**Locating the biaxial strain in the (0001) plane at which HfCd2 (P6_3/mmc) reaches a target density**

We search for the biaxial strain in the (0001) plane at which the density of HfCd2 (P6_3/mmc) reaches 10.316 g/cm³ within 0.030 g/cm³, using PBE calculations in CP2K. The available settings are limited to -2, -1, 0, +1 and +2 %.

We start at -1 % and obtain 10.688 g/cm³.

We know that stretching a crystal usually lowers its density. As the present value is too high, the search continues with 0 % and obtains 10.552 g/cm³.

The last two runs define a straight line that meets the target at about +1.7 %. We therefore calculate at +2 %, the nearest option, which gives 10.299 g/cm³.

The result meets the target of 10.316 g/cm³ within the tolerance, so the search stops after three runs.